**The effective electron mass of crystals of four elements and the selection of a candidate**

Calculations with GLLB-SC in GPAW 26.7.0 were made one candidate at a time to find which of 13 crystals of four elements had an effective electron mass of 0.143 mₑ, with a tolerance of 0.030 mₑ. The atomic positions and cells had been relaxed with r2SCAN before the present calculations were made.

The minimum direct gap of each candidate was known from earlier calculations and is listed in the following table.

| candidate | structure | minimum direct gap (eV) |
|---|---|---|
| Ba2HfTiO6 | Fm-3m | 4.692 |
| ZnCd3SeS3 | Pm | 2.304 |
| MgCdHgS3 | P3m1 | 1.819 |
| ScGe3H3O6 | R3m | 3.994 |
| ZnCd3Te2Se2 | Cm | 1.110 |
| Ba2TlPCl2 | P-6m2 | 2.035 |
| GaInSeS | Pmn2_1 | 2.628 |
| ZrTi2GeO8 | Cm | 5.099 |
| ZnCd2WN4 | Pc | 2.722 |
| YSc2InO6 | R3 | 6.532 |
| Ba2ScNbO6 | P4/mmm | 2.365 |
| BaSrHf2O6 | P4/mmm | 6.890 |
| Al3InAs2P2 | Pmm2 | 2.343 |

The selection was guided by earlier results for crystals of four elements, in which the effective electron mass was mostly larger where the minimum direct gap was larger.

1. The search began with YSc2InO6, which gave 0.561 mₑ.
2. This was too high, so a crystal with a smaller minimum direct gap was taken next: Ba2HfTiO6, whose minimum direct gap was 4.692 eV. It gave 0.855 mₑ.
3. Contrary to the rule of thumb, Ba2HfTiO6 gave a value further from the target. The minimum direct gap was thus not the only factor, and the search continued. Since the result was too high, the search moved to ZnCd3Te2Se2, a crystal with a smaller minimum direct gap of 1.110 eV. Its value was 0.086 mₑ.
4. A straight line through the last two results put the target at a minimum direct gap of about 1.376 eV. Of the candidates left, MgCdHgS3 came nearest, at 1.819 eV, and it gave 0.168 mₑ.

This crystal matched the target, and the search was complete after four runs.